## Searching crystals of four elements for a target formation energy

We search 16 crystals of four elements for one with a formation energy of -1.1414 eV/atom to within 0.1000 eV/atom, running PBE calculations in VASP one candidate at a time. Earlier calculations give the mean nearest-neighbour distance of each candidate, listed below.

| candidate | structure | mean nearest-neighbour distance (Å) |
|---|---|---|
| TiTa2WO8 | Pm | 2.005 |
| ZnCuPb2O6 | R3 | 2.081 |
| CaSc2ZrO6 | R32 | 2.044 |
| YSc4AlN6 | C2/m | 2.218 |
| Al4Sb3As3P4 | R3m | 2.482 |
| TiNb2CN2 | I4mm | 2.154 |
| Ti2V2CN3 | Pmm2 | 2.071 |
| GaIn3Ag3Sb | Pm | 2.837 |
| Ga6SbAs2P3 | C2 | 2.440 |
| Ti2TaAl11Ni2 | P4mm | 2.701 |
| CsLiCrO4 | F-43m | 1.946 |
| BaHfAl4Au4 | P4mm | 2.683 |
| FeNiTeSe | P-6m2 | 2.529 |
| GaIn3Ag3Au | Amm2 | 2.923 |
| InCuAg5Sn | Pm | 2.915 |
| Hf2WMoSi8 | C222 | 2.550 |

In earlier results for crystals of four elements, mean nearest-neighbour distance and formation energy mostly rise together: a larger mean nearest-neighbour distance tends to mean a higher formation energy.

First up is Al4Sb3As3P4. Its formation energy is -0.1714 eV/atom. Since the result is above the target, we pick a crystal with a smaller mean nearest-neighbour distance, namely TiNb2CN2 (2.154 Å). It gives -1.1064 eV/atom. That lies close enough to -1.1414 eV/atom, so this is the crystal the search was meant to find.